For Ge (diamond), the band gap is to be brought to 0.603 eV within 0.040 eV by choosing the thickness of a hydrogen-capped film with (110) faces. Runs use PBE in the unnamed code. The available settings are 6.1, 10.2, 14.3 and 18.3 Å, and no others.

The search begins at 14.3 Å, which gives 0.396 eV. That is too low, and one run does not show which way to go. A second run at 6.1 Å gives 1.072 eV.

With the target between the results at 6.1 Å and 14.3 Å, the run at 10.2 Å comes next and gives 0.596 eV. This is close enough, and the search ends.